Using PET-MAD-S 1.6+D3(BJ) in UPET, we calculate the mean nearest-neighbour distance of 12 crystals of three elements one at a time until one reaches 2.51 Å, within 0.02 Å. What we know beforehand is the mean atomic mass of every candidate, listed here:

```
candidate,structure,mean atomic mass (u)
LiSbS2,C2/c,48
TaNbP2,Pc,84
TiSnO4,Cmmm,38
MgSiO3,R-3,20
AlGa2P3,P3m1,43
GaCuO2,P6_3/mmc,41
CaNb2O6,Pbcn,36
Zn4Se3S,Pm,66
CaMoN2,P6_3/mmc,41
SiPbC2,R3m,65
AuBiF4,Cmmm,80
SiGe3C4,Cm,37
```

Within crystals of three elements, those with a higher mean atomic mass have in earlier results mostly shown a larger mean nearest-neighbour distance, so the mean atomic mass serves as a guide when choosing among the candidates.

We start with SiGe3C4 and obtain a mean nearest-neighbour distance of 1.93 Å.

Since the result is below the target, we turn to a crystal with a higher mean atomic mass, namely AuBiF4 (80 u). It gives 2.28 Å.

As this falls short, the next choice is TaNbP2, whose mean atomic mass of 84 u is higher, and its result is 2.52 Å.

The search is thus finished after three runs, since this crystal is the one we set out to find.